### Identification of a crystal of prescribed minimum direct gap among crystals of space group Pmc2_1

To find which of 10 crystals of space group Pmc2_1 has a minimum direct gap of 1.217 eV within 0.080 eV, calculations with PBE in SIESTA 5.4.2 were carried out candidate by candidate.

Known values of mean atomic mass for the candidates are given in the table.

| candidate | mean atomic mass (u) |
|---|---|
| WSnO5 | 54.65 |
| BiSbTe3 | 142.71 |
| Ga3AlN4 | 36.52 |
| BiSbS3 | 85.38 |
| ScGaN2 | 35.67 |
| ZnCdO2 | 52.45 |
| Cd2TeSe | 107.85 |
| CdZnS2 | 60.48 |
| Cd2AgBiO4 | 75.71 |
| HfSiO4 | 45.10 |

The selection was guided by earlier results for crystals of space group Pmc2_1, in which a higher mean atomic mass is mostly accompanied by a smaller minimum direct gap. The first candidate is BiSbTe3, whose minimum direct gap was calculated as 0.637 eV. A crystal with a lower mean atomic mass was needed after this low value, and Cd2TeSe, at 107.85 u, was calculated, giving 0.547 eV. The result for Cd2TeSe moved away from the target, contrary to the rule of thumb, so the mean atomic mass does not alone determine the outcome. The search was continued. As the value fell short of the target, BiSbS3, whose mean atomic mass is lower at 85.38 u, was calculated next and gave 1.253 eV. The result matches the target of 1.217 eV, and the search among the crystals was ended.